Which of 11 crystals of two elements has a maximum zone-centre phonon frequency without LO shift of 115 cm⁻¹, within 20 cm⁻¹? To answer this, I calculated the maximum zone-centre phonon frequency without LO shift of one candidate after another with PBE in VASP.

From earlier calculations, I have the following values of volume per atom for the candidates.

```
candidate            volume per atom (Å³)
NiPd (P4/mmm)                       13.24
TaAl (P4/mmm)                       16.82
ZrZn2 (cubic Laves)                 16.89
Ta2O5 (Pmmn)                        14.17
AlNi (CsCl type)                    12.11
Sb3As (R-3m)                        30.01
ZrO2 (P4_2/nmc)                     11.55
K3Sb (Fm-3m)                        39.23
SiSn3 (P3m1)                        32.20
Au2Se3 (Fdd2)                       24.47
Mn3Ga (Pm-3n)                       11.54
```

Among crystals of two elements, a larger volume per atom has mostly gone with a lower maximum zone-centre phonon frequency without LO shift in earlier results, and I chose candidates accordingly. Starting with Mn3Ga, I obtain 300 cm⁻¹. To bring the result down, I turned to ZrZn2, which has a larger volume per atom of 16.89 Å³. Its result is 266 cm⁻¹. The value is above the target. Moving to a larger volume per atom, I calculated Au2Se3, whose volume per atom is 24.47 Å³, and found 215 cm⁻¹. Because this is too high, I picked Sb3As next, with a larger volume per atom (30.01 Å³). The calculation yields 177 cm⁻¹. A linear estimate from the last two points gives a volume per atom of about 39.05 Å³, so I chose K3Sb, whose volume per atom of 39.23 Å³ is the nearest among the remaining candidates. This gives 112 cm⁻¹. With this result, the crystal meets the target value 115 cm⁻¹, and no further candidates were needed.